# A wanted longitudinal speed of sound among crystals of four elements

A longitudinal speed of sound of 6.507 km/s is wanted, within 0.100 km/s. The candidates are 12 crystals of four elements. Each is calculated in turn, with PET-OMat-S in UPET. For each candidate, volume per atom has already been calculated. The results are given in the table.

```
candidate            volume per atom (Å³)
HfTaSi3Ge (Cm)                     16.133
Al3NiPtRh (P4mm)                   13.441
Ni7PtSi3Ge (Pm)                    11.781
La4AlFe3O12 (Im-3m)                11.934
Cd5Hg2TeS6 (R3m)                   27.697
ZrNi2PdSi4 (Pm)                    14.376
ZnCd4Te4Se (R3m)                   33.647
Li2MgSiS4 (Pmn2_1)                 20.470
NbV3W2C3 (R3)                      12.052
Hf2TiCN2 (P-3m1)                   11.315
TaNb2MoAs8 (Pm)                    18.168
Fe3NiSb3As5 (Pm)                   17.561
```

The choice is guided by earlier results for crystals of four elements. In these, a larger volume per atom mostly went with a lower longitudinal speed of sound.

1. First, ZnCd4Te4Se is calculated. The result is 3.211 km/s.
2. The value is too low. The next candidate, Hf2TiCN2, has a smaller volume per atom (11.315 Å³). For it, 6.528 km/s is obtained.

This crystal meets the requirement. The search is finished after two runs.